I want to find the strain along [0001] under uniaxial stress at which SrCaCu2Sb2 (P-3m1) has a density of 5.41 g/cm³, within 0.01 g/cm³. For this, I run PBE calculations in VASP. The protocol allows runs at -2, -1, 0, +1 and +2 % and at no other settings.

I begin with a run at 0 % and obtain 5.48 g/cm³. The last run left the value too high. Given that stretching a crystal usually lowers its density, the next setting should be +1 %. With it I get 5.45 g/cm³. From a straight line through the last two results, I expect the target near +2.3 %. At +2 %, the nearest setting I can use, the result is 5.41 g/cm³. With this the target is met, and I close the search after three runs.